For K2Li3GaO4 (P2_1/c), we look for the biaxial strain in the (001) plane at which the minimum direct gap comes to 3.399 eV, allowing a deviation of 0.010 eV. Each run uses PBE in VASP. Calculations are available only at the following settings: -1.6, -0.8, 0, +0.8 and +1.6 %.

To start, we try 0 %, which gives 3.453 eV. The value is too high, but one result does not show the direction. A second run at −0.8 % gives 3.512 eV.

From a linear estimate based on the last two results, the target lies near +0.73 %. At +0.8 %, the closest setting, the result is 3.394 eV. We have reached the target of 3.399 eV within the tolerance, so we stop.